**Finding a target density among crystals that contain lithium**

Out of 14 crystals that contain lithium, we want one whose density comes to 6.50 g/cm³, with a tolerance of 0.20 g/cm³. The density is computed with PBEsol in SIESTA, one candidate after another. We already know the mean atomic mass of all candidates. Here it is:

\begin{tabular}{lr}
\hline
candidate & mean atomic mass (u) \\
\hline
LiInSnO4 (Pmc2\_1) & 43.50 \\
Li2Zn5Pt5 (Cmm2) & 109.68 \\
Li4NbO4 (I4/m) & 20.52 \\
Na2LiRh3O6 (C2/m) & 38.14 \\
LiRhO2 (R-3m) & 35.46 \\
LiReO4 (Fd-3m) & 42.86 \\
LiYS2 (I-42d) & 39.99 \\
Li3Bi (Fm-3m) & 57.45 \\
LiMg2In2Ni3 (P-4m2) & 57.66 \\
Li4ZnP2 (R-3m) & 22.16 \\
Ca2Li2SbAs (P4mm) & 48.45 \\
Li3As (P6\_3/mmc) & 23.94 \\
Li3Ag2BrCl4 (R3m) & 45.83 \\
Li4Mg4BiAs3 (P-43m) & 46.56 \\
\hline
\end{tabular}

Earlier results for crystals that contain lithium show that those with a higher mean atomic mass mostly have a higher density. We use this to guide the choice.

Our first candidate, Li2Zn5Pt5, gives a density of 11.14 g/cm³. The value is above the target, so we go to a lower mean atomic mass. Li3Bi, with 57.45 u, gives 5.11 g/cm³. Since the result is too low, the next candidate should have a higher mean atomic mass. We take LiMg2In2Ni3 (57.66 u) and get 6.46 g/cm³. Its value is close enough to 6.50 g/cm³, which makes it the crystal we wanted. The search took three runs.